Finding the biaxial strain in the (110) plane for a target density in TiAu4 (I4/m)

We look for the biaxial strain in the (110) plane that brings the density of TiAu4 (I4/m) to 15.94 g/cm³ (tolerance 0.01 g/cm³), calculating with EAM in LAMMPS. Runs are restricted to 0, +0.8, +1.6 and +2.4 %, and no other settings can be requested.

Starting at +2.4 %, the result is 15.76 g/cm³. The current result is too low, and stretching a crystal usually lowers its density. The search therefore moves to +1.6 % and obtains 15.82 g/cm³. A straight line through the two latest runs hits the target near 0.00 %, so the next run is at 0 %. It gives 15.94 g/cm³. This is within the tolerance, so the search ends.